**Selecting from crystals that contain zirconium by mean nearest-neighbour distance**

We seek, among 9 crystals that contain zirconium, one with a mean nearest-neighbour distance of 1.98 Å (tolerance 0.01 Å). Candidates are calculated one by one with rigid-ion Morse in LAMMPS 22 Jul 2025. Known values of mean atomic mass for the candidates:

```
candidate           mean atomic mass (u)
Sr2ZrSnO6 (P4/mcc)                 48.12
ZrMnO3 (R-3)                       38.83
SrZrO3 (Imma)                      45.37
Zr4GeO10 (R-3m)                    39.83
CaZrAl2O6 (P4/mmm)                 28.13
ZrTiO4 (Pmma)                      33.85
ZrO2 (I4_1/amd)                    41.07
SrCaZrSnO6 (F-43m)                 43.36
Sr3Zr2TiO9 (Cmmm)                  42.48
```

In earlier results for crystals that contain zirconium, the mean atomic mass and mean nearest-neighbour distance mostly rise together, a higher mean atomic mass going with a larger mean nearest-neighbour distance. This shapes the choice.

1. The first candidate is SrZrO3. Its mean nearest-neighbour distance comes out at 2.19 Å.
2. Since the value exceeds the target, we choose a lower mean atomic mass: CaZrAl2O6 (28.13 u), which gives 1.97 Å.

Result: CaZrAl2O6 gives 1.97 Å, which meets the target. Two runs were needed in all.